### Computational search for a given ionisation energy in films that contain oxygen

The search concerns which of 13 films that contain oxygen has an ionisation energy of 6.4 eV to within 0.2 eV. Candidates are evaluated one by one using r2SCAN in the unnamed code.

Values of the mean nearest-neighbour distance from earlier calculations are given below for all candidates.

```
candidate          crystal structure    film  mean nearest-neighbour distance (Å)
Mg4VO5(001)                     I4/m   4.2 Å                                2.085
V2Mn2O7(010)                    C2/m   4.3 Å                                1.771
HfCdO3(11-20)                    R3c  11.0 Å                                2.053
Mg4ZnO5(010)                    Immm   4.2 Å                                2.099
ScIn2Cu3O6(010)                 C2/m   9.8 Å                                1.891
CrIn2TeO8(010)                  Cmmm   6.9 Å                                1.955
Sr2ZnCu2S2O2(100)             I4/mmm   4.0 Å                                2.205
Sc2TiSiO7(010)                    Cm   8.7 Å                                1.768
BaSrO2(11-20)                   R-3m   9.6 Å                                2.504
ThSeO(100)                    P4/nmm   8.0 Å                                2.530
BeO(101)                    P4_2/mnm   9.3 Å                                1.561
NiWO4(010)                      P2/c  11.2 Å                                1.841
SnPbO3(110)                     Cmcm   9.3 Å                                2.090
```

The choice of candidates is guided by earlier results for films that contain oxygen, in which those with a larger mean nearest-neighbour distance mostly show a lower ionisation energy. The search begins with CrIn2TeO8(010), for which an ionisation energy of 6.9 eV is calculated. As the result is too high, Mg4VO5(001) is calculated next, its mean nearest-neighbour distance of 2.085 Å being larger. It yields 1.9 eV. The result lies below the target, and the next candidate is therefore HfCdO3(11-20), whose mean nearest-neighbour distance is smaller at 2.053 Å. A value of 6.5 eV is obtained. With this value, the target of 6.4 eV is reached, and this crystal was taken as the answer after three runs.